Which of the crystals of space group Pm-3n has the Young's modulus we want?

Among 14 crystals of space group Pm-3n, we want one whose Young's modulus comes to 175.06 GPa, within 9.00 GPa. The calculations use PET-OMAD-S in UPET, one candidate at a time. The table below lists the mean nearest-neighbour distance for each candidate, taken from earlier calculations.

| candidate | mean nearest-neighbour distance (Å) |
|---|---|
| GaRe3 | 2.503 |
| Zr3Hg | 2.839 |
| Ta3Al | 2.650 |
| V3Ge | 2.421 |
| AgMo3 | 2.562 |
| Mo3Ge | 2.525 |
| V3Pt | 2.446 |
| Mo3Si | 2.502 |
| Ta3Pb | 2.730 |
| Zr3Al | 2.820 |
| AlMo3 | 2.532 |
| V3Si | 2.390 |
| Nb3Au | 2.664 |
| W3Si | 2.523 |

To choose well, we use what earlier results show for crystals of space group Pm-3n, namely that a larger mean nearest-neighbour distance mostly comes with a lower Young's modulus.

First we calculate Zr3Hg and get a Young's modulus of 139.95 GPa. To bring the value up, we go to a crystal with a smaller mean nearest-neighbour distance: Zr3Al, at 2.820 Å. This gives 101.64 GPa. Zr3Al moved us away from the target, which the rule of thumb did not predict. This shows that the mean nearest-neighbour distance is only part of the story. We continue the search. Since the result is too low, the next candidate should have a smaller mean nearest-neighbour distance. We take Nb3Au (2.664 Å) and get 150.04 GPa. Following a straight line through the two latest results, we want a mean nearest-neighbour distance near 2.583 Å. AgMo3, with 2.562 Å, is the closest one left. It gives 204.64 GPa. The linear estimate from the last two results is a mean nearest-neighbour distance of about 2.617 Å. Among those left, Ta3Al is nearest at 2.650 Å, and its result is 174.32 GPa. This crystal matches the target of 175.06 GPa, so we are done after five runs.